Looking through crystals of space group Pmmm that contain oxygen for a given Debye temperature

This entry searches 11 crystals of space group Pmmm that contain oxygen for one with a Debye temperature of 597 K, allowing 8 K. I calculate candidates in turn with SevenNet-0, using SevenNet. For all candidates the mean atomic mass is known in advance:

| candidate | mean atomic mass (u) |
|---|---|
| Ti2SiSnO8 | 30.9 |
| ZrHfSiGeO8 | 41.5 |
| HfSi2GeO8 | 36.3 |
| KNaTaNbO6 | 43.2 |
| HfSiSn2O8 | 47.7 |
| SiGeSn2O8 | 38.8 |
| Zr2SiSnO8 | 38.1 |
| ZrNbO4 | 41.4 |
| Hf2SiSnO8 | 52.6 |
| BaSrHfNbO6 | 59.2 |
| HfTi2NbO8 | 41.3 |

For crystals of space group Pmmm that contain oxygen, earlier results suggest that a higher mean atomic mass mostly goes with a lower Debye temperature, and the choice of candidates follows this.

The first candidate is Hf2SiSnO8, and its Debye temperature comes out as 518 K.

Since the value is too low, a lower mean atomic mass is needed. KNaTaNbO6 has 43.2 u and gives 600 K.

With this, the crystal that meets the target of 597 K is found, and the search ends.